Out of 11 crystals of three elements, which one has an elastic constant C44 of 41 GPa, within 3 GPa? We calculate elastic constant C44 one candidate at a time with SevenNet-0 in SevenNet.

Earlier calculations give us the mean nearest-neighbour distance for each candidate, listed here:

```
candidate            mean nearest-neighbour distance (Å)
Si7SnC8 (P3m1)                                      1.91
Zn2In2O5 (P6_3/mmc)                                 2.04
MgSiO3 (R-3)                                        1.83
MgGeO3 (R32)                                        1.95
LiGaSe2 (I-42d)                                     2.48
Mn3CdGe2 (P6/mmm)                                   2.51
Cd2TeSe (P3m1)                                      2.74
Mn3PdN (Pm-3m)                                      2.13
MgMn2F6 (P-3m1)                                     2.19
NiAs2O6 (P-31m)                                     1.89
ThRb2F6 (P-62m)                                     2.47
```

Here's a helpful pattern: among crystals of three elements, the mean nearest-neighbour distance and the elastic constant C44 tend to move in opposite directions. A larger mean nearest-neighbour distance mostly means a lower elastic constant C44.

Starting with Mn3PdN, the result is 28 GPa. Since the result is below the target, we pick Zn2In2O5 with its smaller mean nearest-neighbour distance of 2.04 Å. That gives 38 GPa. That matches the target of 41 GPa within the tolerance, so this crystal is the one we wanted.